Share of Sr replaced by Ca as a control parameter for the longitudinal speed of sound of SrTe (rock salt)

The question addressed here is the share of Sr replaced by Ca needed for the longitudinal speed of sound of SrTe (rock salt) to reach 4.090 km/s within 0.020 km/s. It is answered by PBEsol calculations run in Quantum ESPRESSO 7.5. Calculations are available only at 0, 25, 50, 75 and 100 %.

The search starts at 50 %, where the result is 3.830 km/s.

The result lies below the target. To find out which way to move, a second run is made at 75 %, giving 3.953 km/s.

The direction was right, but the step fell short, so the search proceeds to 100 %. The result is 4.093 km/s.

The result is close enough to 4.090 km/s to lie within the tolerance, so the search stops here.